### Adjusting pressure to reach a target mean nearest-neighbour distance in BN (wurtzite)

Target for this search: a mean nearest-neighbour distance of 1.5622 Å for BN (wurtzite), within 0.0006 Å, set by choosing the pressure. The runs are done with r2SCAN in VASP 6.6.1. The available settings are 0, 2.5, 5, 7.5 and 10 GPa, and runs at settings in between are not possible.

At 2.5 GPa, the first result is 1.5590 Å. The value so far is too low. Because pressure usually brings the atoms closer together, the next run uses 0 GPa, which gives 1.5623 Å. The search is complete after two runs, since the value meets the tolerance. Exactly 1.5622 Å would correspond to about 0.08 GPa, interpolated between the runs.